For ZrO2 (P2_1/c), the aim is to find the pressure at which the minimum direct gap becomes 5.367 eV, within 0.060 eV. This was done with TASK, using GPAW. The structures used here come from an earlier relaxation with PBEsol, not with the method used for these values. Keep in mind that we can run it at 0, 3, 6 and 12 GPa, and at no other setting.

The first run, at 3 GPa, gave 5.002 eV. This is below the target, but a single run doesn't show which way to move. A second run at 6 GPa gave 5.198 eV. That step went the right way but not far enough, so the next run was at 12 GPa, further on. It gave 5.489 eV. Neither 6 GPa nor 12 GPa gives a result within the tolerance, although they are neighbouring settings and 5.367 eV lies between their results. Of the two, 12 GPa comes closest, at 5.489 eV. Drawing a straight line between the two results puts the target at about 9.5 GPa.

Here are all the runs described above, in the order I made them.

| pressure (GPa) | minimum direct gap (eV) |
|---|---|
| 3 | 5.002 |
| 6 | 5.198 |
| 12 | 5.489 |